Problem: which of 13 crystals of three elements has a density of 6.196 g/cm³, within 0.200 g/cm³? The density is calculated with RPBE in SIESTA 5.4.2, one candidate at a time.

Each candidate's mean atomic mass is listed here:

<table>
<tr><th>candidate</th><th>structure</th><th>mean atomic mass (u)</th></tr>
<tr><td>Mg3ZnO4</td><td>Cmmm</td><td>25</td></tr>
<tr><td>WMoSi4</td><td>C2/m</td><td>65</td></tr>
<tr><td>TiSiO4</td><td>F-43m</td><td>23</td></tr>
<tr><td>NaYO2</td><td>I4_1/amd</td><td>36</td></tr>
<tr><td>ZrTiN2</td><td>P4/mmm</td><td>42</td></tr>
<tr><td>NiIrSi</td><td>Amm2</td><td>93</td></tr>
<tr><td>Zr4Cu3Ir</td><td>P4/mmm</td><td>93</td></tr>
<tr><td>HfVO4</td><td>P-4m2</td><td>49</td></tr>
<tr><td>Zr3HfC4</td><td>C2/m</td><td>63</td></tr>
<tr><td>In2PN</td><td>P3m1</td><td>69</td></tr>
<tr><td>Ti3PtSi4</td><td>Pm</td><td>56</td></tr>
<tr><td>ZnGeN2</td><td>P3m1</td><td>42</td></tr>
<tr><td>Mg2HgSe3</td><td>P-3m1</td><td>81</td></tr>
</table>

Earlier results for crystals of three elements show that those with a higher mean atomic mass mostly have a higher density. This guides the choice of the next candidate.

The first candidate is HfVO4, with a density of 7.507 g/cm³. The result lies above the target, so NaYO2, whose mean atomic mass is lower at 36 u, is tried. It gives 4.156 g/cm³. Too low. Next is ZrTiN2, chosen for its higher mean atomic mass of 42 u, and it gives 6.180 g/cm³. The search therefore ends here, after three runs, with the crystal that reaches 6.196 g/cm³.